## Screening of crystals of space group Cm for a given effective hole mass

This section searches 10 crystals of space group Cm for an effective hole mass of 0.35 mₑ ± 0.07 mₑ. Calculations use r2SCAN in VASP 6.6.1, one candidate at a time.

For each candidate, the minimum direct gap from earlier calculations is listed below.

| candidate | minimum direct gap (eV) |
|---|---|
| Li2HgSnSe3S | 1.34 |
| Nb2O5 | 3.06 |
| Cd2Pb3Te3Se2 | 1.46 |
| HfSnS3O | 0.80 |
| Al8In2Sb5P5 | 0.75 |
| Y2ScInN4 | 1.72 |
| In4TeSe2S | 0.69 |
| AlGaSb4N6 | 1.43 |
| ZnBeHgTe3 | 1.35 |
| LaYSc2O6 | 3.92 |

In earlier results for crystals of space group Cm, minimum direct gap and effective hole mass mostly rise together: a larger minimum direct gap means a larger effective hole mass. This informs which candidate is tried.

Candidate 1: HfSnS3O, result 1.01 mₑ. Too high. Next candidate with a smaller minimum direct gap: In4TeSe2S (0.69 eV), result 0.34 mₑ. The crystal sought has been found, after two runs.